The question was at which biaxial strain in the (010) plane the mean nearest-neighbour distance of P (Cmce) would come to 2.2314 Å, with a tolerance of 0.0008 Å. Calculations with PBE+D3(BJ) in GPAW 26.7.0 were used to answer it. Calculations were possible only at -0.5, 0, +0.5 and +1 %, so the search was restricted to these settings.

The search began with a run at +1 % and a result of 2.2416 Å.

Because stretching a crystal usually moves its atoms apart, a value that was too high pointed towards 0 %. The run at 0 % gave 2.2310 Å. The value fell within the tolerance around the target of 2.2314 Å, which ended the search.